## Searching crystals of space group Cm for a target minimum direct gap

The search is among 10 crystals of space group Cm. The target is a minimum direct gap of 0.654 eV, within 0.100 eV. Calculations are made singly, with r2SCAN+rVV10 in VASP. Before these calculations, the structures had been relaxed with PBEsol.

The mean atomic mass is already known for each candidate. It is listed below.

\begin{tabular}{lr}
\hline
candidate & mean atomic mass (u) \\
\hline
GaInB2N4 & 32.77 \\
Al3Ga2InSb6 & 88.81 \\
Sc3InO6 & 34.57 \\
In4N3Cl3 & 60.77 \\
Ta3VO10 & 53.84 \\
YAlGaN3 & 37.94 \\
YAl2GaN4 & 33.58 \\
Al4Sb2AsP & 57.17 \\
Zn2GeO3 & 41.90 \\
Ga2SiGeO7 & 32.01 \\
\hline
\end{tabular}

Earlier results are available for crystals of space group Cm. They show that those with a higher mean atomic mass mostly have a smaller minimum direct gap, and the candidates are chosen accordingly.

A first calculation is made for Al4Sb2AsP. It gives 1.290 eV.

The value is too high. The next candidate, In4N3Cl3, has a higher mean atomic mass (60.77 u). For it, 0.599 eV is obtained.

The target of 0.654 eV is met by this crystal. The search stops here.